Goal: a density of states near the Fermi level of 0.543 states/eV per atom (tolerance 0.005 states/eV per atom) for PtWS4 (P-6m2), by adjusting the biaxial strain in the (0001) plane. Method: PBEsol in GPAW. All structures used here had first been relaxed with PBE+D3(BJ). Only the settings -2, -1, 0, +1 and +2 % are open to me for calculations.

Starting point: +2 %, result 0.488 states/eV per atom. I started at the end of the available range and got a value that was too low. That leaves only the settings on one side, and I continued with +1 %, which gave 0.504 states/eV per atom. A straight line through the last two runs reaches the target at about -1.4 %. The nearest available setting is -1 %, which gave 0.553 states/eV per atom. The target lies between the results at -1 % and +1 %, so I ran 0 % next. It gave 0.527 states/eV per atom. I found no setting that gives 0.543 states/eV per atom within the tolerance. The settings -1 % and 0 % are adjacent, and their results lie on either side of the target without reaching it. Of the two, -1 % comes closest with 0.553 states/eV per atom. Interpolating linearly, the target would be reached at about -0.6 %.